Which of 11 films with (110) faces that contain calcium has a work function of 2.55 eV, within 0.04 eV? To find out, we run PBE calculations in VASP 6.6.1, one candidate per run. Here is the mean nearest-neighbour distance for every candidate, taken from earlier calculations:

```
candidate	crystal structure	film	mean nearest-neighbour distance (Å)
CaMg3Cd2(110)	–	8 Å, Ca at the surface	2.97
SrCa(110)	P4/mmm	8.6 Å	3.99
Ca4Mg6Si5(110)	–	11 Å, Ca at the surface	2.76
Ca(110)	fcc	5.8 Å	3.77
CaB6(110)	Pm-3m	11.7 Å	1.86
CaAl2C2(110)	P2/m	7.5 Å	2.05
Ca2LiMg(110)	Heusler	8.4 Å	3.34
CaMgPd2(110)	–	9 Å, Ca at the surface	2.75
CaLiMg2(110)	P4/mmm	5.1 Å	3.14
Ca2Li(110)	–	7 Å, Ca at the surface	2.98
CaLi2Si(110)	P4/mmm	5.0 Å	2.70
```

Earlier results for films with (110) faces that contain calcium show that those with a larger mean nearest-neighbour distance mostly have a smaller work function, so we use that to choose.

We start with Ca(110), whose work function comes out as 2.78 eV.

The result exceeds the target, and the search turns to a larger mean nearest-neighbour distance. The choice is SrCa(110), at 3.99 Å, which yields 2.53 eV.

Here we have it: this crystal is the one we wanted.